# The volume per atom of MgGeN2 (R-3m) as a function of biaxial strain in the (0001) plane

This search seeks the biaxial strain in the (0001) plane for which MgGeN2 (R-3m) has a volume per atom of 9.62 Å³, with a tolerance of 0.03 Å³. Each run is a MACE-MPA-0+D3(BJ) calculation performed in MACE 0.3.16. Calculations are available only at the following settings: -2, -1, 0, +1 and +2 %.

The first run, at +1 %, gives 9.78 Å³. The result up to this point is too high. Given that stretching a crystal usually gives it more volume, the setting −1 % is examined next. It gives 9.44 Å³. Drawing a straight line through the two most recent points, one expects the target at roughly +0.1 %. The run at 0 %, the nearest available setting, gives 9.61 Å³. This agrees with the target of 9.62 Å³ within the tolerance, and the search ends after three runs.